Which of 13 crystals that contain indium has a bulk modulus of 154.97 GPa, within 5.00 GPa? The bulk modulus was calculated for one candidate at a time with PBEsol in the unnamed code.

Earlier calculations provide the mean nearest-neighbour distance for every candidate, as given in the following table.

```
candidate     structure  mean nearest-neighbour distance (Å)
Sc2GaIn2N5           Cm                               2.1998
YAl2InN4          P-42m                               1.9967
In3Ru2Pb           Pmna                               2.7507
InN            wurtzite                               2.1562
Mg2InN             R-3m                               2.3962
MgTi4InC2         P-6m2                               2.3369
InAlN2               Cm                               1.9572
AlInSe2          P4/mmm                               2.8101
In4SbAs2P           R3m                               2.6266
InPd3        Cu3Au type                               2.8072
AlIn3N4              Pm                               2.0202
Al2GaIn2Sb5         R3m                               2.6889
ScAlIn2O6            R3                               1.9859
```

In earlier results for crystals that contain indium, crystals with a larger mean nearest-neighbour distance have mostly shown a lower bulk modulus. This observation is used to choose among the candidates.

Starting with MgTi4InC2, the result is 117.60 GPa. The next candidate is InN, selected for its smaller mean nearest-neighbour distance of 2.1562 Å, since the previous value was too low. Its result is 135.74 GPa. The last two results define a straight line. It reaches the target at a mean nearest-neighbour distance of about 1.9646 Å. Among those left, InAlN2 is closest, at 1.9572 Å, and gives 164.34 GPa. Linear estimate from the last two points: target at a mean nearest-neighbour distance of about 2.0224 Å. Closest remaining candidate: AlIn3N4, at 2.0202 Å. Result: 148.98 GPa. Linear estimate from the last two results: a mean nearest-neighbour distance of about 1.9956 Å. The closest remaining candidate is YAl2InN4, at 1.9967 Å. It gives 155.37 GPa. The search ends with YAl2InN4, whose value of 155.37 GPa meets the target. In total, five runs were needed.